A series of PBEsol calculations with the unnamed code was used to identify the shear strain ε_xz at which the energy above the undeformed crystal of SnO (P4/nmm) comes to 2.2 meV/atom, within 0.2 meV/atom. Calculations are available only at the following settings: +0.33, +0.67, +1, +1.33, +1.67 and +2 %.

The first setting, +0.67 %, gives a value of 0.4 meV/atom.
It is known that the energy rises as the crystal is deformed further. As the value so far was too low, the search moved to +1.67 %, where the result was 2.2 meV/atom.
The result is within the tolerance, so no further runs were required.